Here we search for the biaxial strain in the (001) plane that brings the strain normal to the plane of Cu2SnS3 (Cc) to 1.3 % within 0.2 %, using SevenNet-0 in SevenNet 0.13.0. We can only run the calculation at the following settings: -2.4, -1.2, +1.2 and +2.4 %.

We begin with +2.4 %, which gives -2.4 %. The value so far is too low. Since a crystal that is stretched in a plane usually gets thinner across it, the next run uses +1.2 %, which gives -1.2 %. A straight line through the last two runs reaches the target at about -1.3 %. The nearest setting available is -1.2 %, and it gives 1.2 %. This matches the target of 1.3 % within the tolerance, so the search stops after three runs.